**Selecting from crystals that contain tin by effective electron mass**

We search among 11 crystals that contain tin for one with an effective electron mass of 0.310 mₑ within 0.010 mₑ, computing one candidate at a time with PBEsol in CP2K 2026.2. We take the crystal structures as relaxed with PBE and do not relax them again.

The following table gives the band gap of the candidates, as obtained in earlier calculations.

| candidate | structure | band gap (eV) |
|---|---|---|
| SiGeSnO6 | P2 | 2.705 |
| Si4GeSnN8 | Pm | 2.777 |
| Ge5SnN8 | R-3m | 1.068 |
| ZnSn2PbO4 | I4mm | 1.216 |
| Zr2Sn3O10 | Cmmm | 2.018 |
| ZrHfSn2Pb4O12 | Amm2 | 1.882 |
| BaSn3Pb2O9 | P4/mmm | 0.544 |
| Li8SnO6 | R-3 | 3.704 |
| Hf5SnN8 | R-3m | 1.431 |
| Ti5SnN8 | R-3m | 0.671 |
| CdSnO3 | C2/m | 0.585 |

Among crystals that contain tin, a larger band gap mostly goes with a larger effective electron mass, according to earlier results. We use this to pick the next candidate.

The search opens with BaSn3Pb2O9. Its effective electron mass is 0.178 mₑ.

This is too low, so we take a crystal with a larger band gap next: Hf5SnN8, whose band gap is 1.431 eV. It gives 0.308 mₑ.

That is within the tolerance, so the search has found its crystal.